The task is to determine the biaxial strain in the (001) plane that brings the mean nearest-neighbour distance of Th2SbN2 (I4/mmm) to 2.5691 Å within 0.0020 Å. All runs use r2SCAN+SOC in the unnamed code. Runs are available only at the following settings: -3, -2, -1 and 0 %.

A first calculation at 0 % returns 2.6003 Å. Status: too high. Because stretching a crystal usually moves its atoms apart, the search moves to −1 %, which yields 2.5901 Å. From a straight line through the two latest results, the target falls at roughly −3.1 %. The closest available setting is −3 %. It yields 2.5701 Å. The target of 2.5691 Å is met within tolerance, and the search stops here.